# Locating a chosen minimum direct gap among films with (010) faces

The search concerns 14 films with (010) faces, and the goal is a minimum direct gap of 4.15 eV, within 0.20 eV. With r2SCAN in the unnamed code, the candidates are calculated one at a time.

Earlier calculations give the mean nearest-neighbour distance of each candidate, as listed in the following table.

\begin{tabular}{lrrr}
\hline
candidate & crystal structure & film & mean nearest-neighbour distance (Å) \\
\hline
LuTaO4(010) & Pc & 15.1 Å & 1.97 \\
GaIn4As5(010) & Imm2 & 10.8 Å & 2.57 \\
ScTaO4(010) & P2/c & 17.0 Å & 1.94 \\
NaCdSb(010) & Pnma & 9.4 Å & 2.94 \\
Cu2GeSe3(010) & Cc & 17.9 Å & 2.38 \\
Sc2TeS2(010) & Immm & 12.6 Å & 2.59 \\
ScAlN2(010) & Pna2\_1 & 3.4 Å & 1.84 \\
Na2In3AgS6(010) & C2/m & 5.7 Å & 2.56 \\
MgWO4(010) & P2/c & 11.5 Å & 1.86 \\
YSc2In2N5(010) & Imm2 & 6.9 Å & 2.27 \\
BaZnF4(010) & Cmc2\_1 & 7.3 Å & 2.10 \\
AlGaIn2P4(010) & Cm & 10.1 Å & 2.40 \\
NbVO5(010) & Cm & 3.7 Å & 1.74 \\
InAgS2(010) & Pna2\_1 & 8.2 Å & 2.44 \\
\hline
\end{tabular}

Among films with (010) faces, a larger mean nearest-neighbour distance has mostly gone together with a smaller minimum direct gap in earlier results, and the search makes use of this. We begin with Sc2TeS2(010), which gives 1.60 eV. With the last value too low, LuTaO4(010) is taken next, as its mean nearest-neighbour distance (1.97 Å) is smaller. The calculation yields 4.20 eV. This crystal is the one sought, and the search ends after two runs.